The task is to pick, from 10 crystals with the antifluorite structure, a crystal whose maximum zone-centre phonon frequency without LO shift is 241.9 cm⁻¹, give or take 10.0 cm⁻¹. Each candidate is calculated in turn with MACE-MPA-0, using MACE. Before we begin, it helps to look at the volume per atom of each candidate. The values come from earlier calculations and are shown below.

| candidate | volume per atom (Å³) |
|---|---|
| Co2P | 11.35 |
| Ir2Sb | 18.34 |
| Ag2O | 15.92 |
| Rh2P | 14.03 |
| Be2C | 6.47 |
| Hf2Ni | 19.92 |
| Ca2Sn | 35.56 |
| Ti2Co | 15.87 |
| Ga2Au | 19.91 |
| Mg2Si | 21.27 |

Earlier results for crystals with the antifluorite structure show that those with a larger volume per atom mostly have a lower maximum zone-centre phonon frequency without LO shift. We can use this to guide our choice among the candidates.

To begin, we calculate Ag2O and obtain a maximum zone-centre phonon frequency without LO shift of 115.0 cm⁻¹.

Since the value is too low, a crystal with a smaller volume per atom is chosen next. This is Co2P, with 11.35 Å³, and it gives 393.2 cm⁻¹.

Joining the last two results with a straight line points to a volume per atom near 13.84 Å³. We choose Rh2P, whose volume per atom of 14.03 Å³ is closest, and get 320.5 cm⁻¹.

A straight line through the last two results puts the target at a volume per atom of about 16.93 Å³. Of the candidates left, Ti2Co comes nearest, with 15.87 Å³, and it gives 243.4 cm⁻¹.

This lies close enough to 241.9 cm⁻¹, so the search ends with this crystal after four runs.